## Locating a chosen surface energy among films that contain manganese

This section searches 12 films that contain manganese for a crystal with a surface energy of 0.76 J/m², to within 0.04 J/m². Each candidate in turn is calculated in the chgnet package with CHGNet 0.3.0. Earlier calculations give the mean nearest-neighbour distance of each candidate, as listed in the following table.

| candidate | crystal structure | film | mean nearest-neighbour distance (Å) |
|---|---|---|---|
| MnFeCoNi(110) | P4mm | 4.1 Å | 2.3633 |
| NbMnP(010) | Pnma | 3.6 Å | 2.3531 |
| MnPdTe2(10-10) | P-3m1 | 7.1 Å | 2.7535 |
| MnNi2Ge(110) | Heusler | 6.2 Å | 2.4440 |
| Mn3Ir(0001) | P6_3/mmc | 4.0 Å | 2.3317 |
| Mn2CoNi(110) | P4/mmm | 4.0 Å | 2.3952 |
| Mn2SiGe(100) | P2_1 | 13.8 Å | 2.3821 |
| VMn2Si(110) | Heusler | 4.0 Å | 2.3397 |
| MnGa(110) | P4/mmm | 7.7 Å | 2.6310 |
| Mn2AlAs(100) | P2_1 | 9.4 Å | 2.3938 |
| MnPtSb(110) | half-Heusler | 8.8 Å | 2.6745 |
| MnCoSi(100) | Pnma | 8.6 Å | 2.2975 |

For films that contain manganese, earlier results link a larger mean nearest-neighbour distance to a lower surface energy in most cases. The choice of the next candidate follows this rule.

1. The first candidate is VMn2Si(110), whose surface energy comes out at 1.49 J/m².
2. Above the target as it is, this result calls for a crystal with a larger mean nearest-neighbour distance. The choice falls on MnPtSb(110), with 2.6745 Å, which gives 0.51 J/m².
3. According to a straight line through the two most recent results, the target corresponds to a mean nearest-neighbour distance of about 2.5891 Å. Of the crystals not yet calculated, MnGa(110), with 2.6310 Å, lies nearest, and it gives 0.76 J/m².

The crystal sought is therefore this one, found within the tolerance of the target after three runs.